Sought: a crystal among 8 crystals of space group P3 that contain oxygen with an effective hole mass of 2.45 mₑ, to within 0.06 mₑ. Calculations use PBE in VASP 6.6.1, one candidate after another. Earlier calculations supply the minimum direct gap for all candidates, which are listed here.

| candidate | minimum direct gap (eV) |
|---|---|
| SiGe2PbO8 | 1.752 |
| Si3GeO8 | 4.607 |
| Si2GeCO8 | 4.111 |
| Si2SnCO8 | 2.672 |
| TiSi2SnO8 | 3.437 |
| SiGe2SnO8 | 3.022 |
| HfSi2SnO8 | 3.345 |
| Si2GePbO8 | 1.796 |

Among crystals of space group P3 that contain oxygen, a larger minimum direct gap mostly goes with a smaller effective hole mass, according to earlier results. The choice of candidate follows this. SiGe2PbO8 comes first. Its effective hole mass is 3.32 mₑ. That is too high, so a crystal with a larger minimum direct gap comes next: HfSi2SnO8, with 3.345 eV. It gives 1.59 mₑ. A straight line through the last two results puts the target at a minimum direct gap of about 2.553 eV. Of those left, Si2SnCO8 comes nearest (2.672 eV), and it gives 2.44 mₑ. This crystal meets the target within the tolerance, which ends the search.